Using PBEsol in CP2K 2026.2, the band gap was calculated for one candidate at a time, to find which of 12 crystals that contain caesium reaches 1.762 eV, within 0.100 eV.

Earlier calculations give the following values of volume per atom for the candidates.

| candidate | structure | volume per atom (Å³) |
|---|---|---|
| Cs2ScAgCl6 | P4/mmm | 28.2 |
| CsLiCrO4 | F-43m | 19.3 |
| Cs2Pb2BrCl5 | I4/mmm | 37.6 |
| Cs2Cd2Br5Cl | I4/mmm | 33.0 |
| CsIO3 | R3m | 19.9 |
| CsMgF3 | cubic perovskite | 15.0 |
| CsCdBr3 | cubic perovskite | 33.8 |
| CsRbAgBiF6 | F-43m | 20.3 |
| CsPbBr3 | Pnma | 37.9 |
| CsLuSe2 | R-3m | 30.6 |
| CsK | CsCl type | 93.5 |
| CsCaBr3 | cubic perovskite | 36.3 |

Within crystals that contain caesium, the volume per atom and the band gap have mostly moved in opposite directions in earlier results: a larger volume per atom, a smaller band gap. That helps decide where to look. First in line is Cs2ScAgCl6. Its band gap is 1.918 eV. Too high, so we looked for a larger volume per atom. The choice is CsLuSe2, whose volume per atom is 30.6 Å³, and the result is 1.742 eV. With 1.742 eV, CsLuSe2 lies within tolerance, so the search ends after two runs.